At which share of Cd replaced by Zn does the band gap of CdS (zinc blende) reach 2.91 eV, within 0.07 eV? We answer this with HSE06@PBE calculations in GPAW. All calculations use structures relaxed beforehand with PBEsol. For this question, the workflow performs runs at 0, 25, 50, 75 and 100 % and at no intermediate setting.

The first run, at 25 %, gives 2.28 eV. To find the direction after a result below the target, we run at 75 % and obtain 2.95 eV. The run at 75 % gives 2.95 eV, which meets the target of 2.91 eV. The search takes two runs.